## Screening crystals of space group P3m1 for a target c-axis phonon-limited resistivity at 300 K

This search identifies, among 12 crystals of space group P3m1, a crystal whose c-axis phonon-limited resistivity at 300 K equals 32 μΩ cm within 3 μΩ cm, calculating one candidate at a time (PBEsol, the unnamed code).

Earlier calculations give the Drude plasma energy of each candidate:

```
candidate  Drude plasma energy (eV)
AlNiCu                          5.9
AgRhRu2                         6.7
AlNiRh                          5.3
Ta3MoN2                         5.3
Al3CoCu                         4.7
HfNbSi                          4.4
NbVN2                           3.2
HfTiWC3                         4.3
TaVMoP3                         3.4
TiNbB                           3.5
Al2CuAg                         6.8
Al3NiCu                         5.7
```

The choice is guided by earlier results for crystals of space group P3m1: those with a higher Drude plasma energy mostly have a lower c-axis phonon-limited resistivity at 300 K.

1. First, HfTiWC3 is calculated: 60 μΩ cm.
2. The value is too high. Al3NiCu, with a higher Drude plasma energy (5.7 eV), gives 6 μΩ cm.
3. To raise the result, the next candidate has a lower Drude plasma energy: HfNbSi at 4.4 eV, yielding 45 μΩ cm.
4. A linear estimate places the target near a Drude plasma energy of 4.8 eV. The closest remaining candidate, Al3CoCu at 4.7 eV, yields 9 μΩ cm.

No untried candidate has a Drude plasma energy between 4.4 eV and 4.7 eV, the interval implied by the results so far and by the rule guiding the search. The search therefore ends without a match. The closest result is 45 μΩ cm, for HfNbSi.